### Candidates for a given exciton binding energy among crystals that contain oxygen

The question addressed is which of 10 crystals that contain oxygen has an exciton binding energy of 0.71 eV, within 0.03 eV. The exciton binding energy is calculated one candidate at a time with G0W0+BSE in VASP 6.6.1. Relaxation of the crystal structures was carried out earlier with PBEsol. For each candidate, the energy of the first bright exciton has been determined in earlier calculations. These values are collected in the table below.

| candidate | first bright exciton (eV) |
|---|---|
| Li3Al2GaO6 (C2/m) | 7.352 |
| Y2O3 (P-3m1) | 5.916 |
| Ca2MgO3 (Immm) | 6.096 |
| Na2ScH4ClO4 (P4/nmm) | 6.005 |
| Zr2HfTiO8 (C222) | 4.317 |
| ZrW2O8 (C2/m) | 4.305 |
| MgO (rock salt) | 7.106 |
| ZrMo2O8 (C2/m) | 3.875 |
| Na2InH4ClO4 (P4/nmm) | 5.120 |
| LiAlO2 (R-3m) | 8.601 |

The selection is guided by a trend seen in earlier results for crystals that contain oxygen: where the energy of the first bright exciton is higher, the exciton binding energy is mostly smaller.

1. A first calculation was made for Ca2MgO3, giving 0.65 eV.
2. Since the result was too low, Y2O3 was chosen next for its lower energy of the first bright exciton of 5.916 eV. A value of 0.70 eV was obtained.

The result matches the target, 0.71 eV, and this crystal is accepted. The search is completed after two runs.